This section searches 9 crystals of space group P4/mmm for a bulk modulus of 121 GPa, within 4 GPa. Each candidate is calculated in turn with PBEsol in GPAW. For each candidate, the mean nearest-neighbour distance is already known from previous calculations. The table collects these values.

```
candidate  mean nearest-neighbour distance (Å)
GaInSb2                                  2.919
LiLaAg2                                  3.079
HfTiGe2                                  2.634
CsPbBr2Cl                                3.106
TaP4                                     2.296
TiRu2W                                   2.625
CdPbSe2                                  2.928
AlPbS2F                                  2.319
Ge2TeSe                                  2.870
```

The choice of candidates is guided by earlier results. For crystals of space group P4/mmm, those with a larger mean nearest-neighbour distance mostly have a lower bulk modulus. The first candidate is TiRu2W. Its bulk modulus comes out as 280 GPa. The value is above the target. The next candidate should have a larger mean nearest-neighbour distance. CsPbBr2Cl has 3.106 Å, and it gives 23 GPa. A linear estimate gives about 2.923 Å for the mean nearest-neighbour distance. Among the remaining crystals, GaInSb2 at 2.919 Å is nearest. It gives 61 GPa. The last two results define a straight line. It reaches the target at a mean nearest-neighbour distance of about 2.624 Å. HfTiGe2 is nearest among those left, at 2.634 Å, and it gives 121 GPa. The target of 121 GPa is reached within the tolerance. This crystal is the answer, found after four runs.